### The maximum zone-centre phonon frequency without LO shift of crystals that contain caesium and the search for a wanted value

The question here is which of 9 crystals that contain caesium has a maximum zone-centre phonon frequency without LO shift of 368.04 cm⁻¹, within 10.00 cm⁻¹. The maximum zone-centre phonon frequency without LO shift is calculated with PBE in Quantum ESPRESSO, for one candidate at a time. The volume per atom of each candidate is already known from earlier calculations and is listed in the following table.

```
candidate,volume per atom (Å³)
Cs2BrF (P4/mmm),33.533
Cs3BrCl2 (P-3m1),38.867
CsRbF2 (P4/mmm),26.241
CsMgCl3 (P6_3/mmc),30.163
CsTlBrF (P4mm),37.892
CsCl (rock salt),44.151
CsBiO2 (R-3m),20.571
Cs2LiLaCl6 (Fm-3m),31.878
CsInI2 (P-3m1),51.714
```

Earlier results for crystals that contain caesium show that those with a larger volume per atom mostly have a lower maximum zone-centre phonon frequency without LO shift. This guides the choice among the candidates. The first candidate is CsRbF2, whose maximum zone-centre phonon frequency without LO shift comes out as 157.19 cm⁻¹. This is too low, so a crystal with a smaller volume per atom comes next: CsBiO2, whose volume per atom is 20.571 Å³. It gives 367.12 cm⁻¹. The value lies within the tolerance, so this is the crystal the search was meant to find.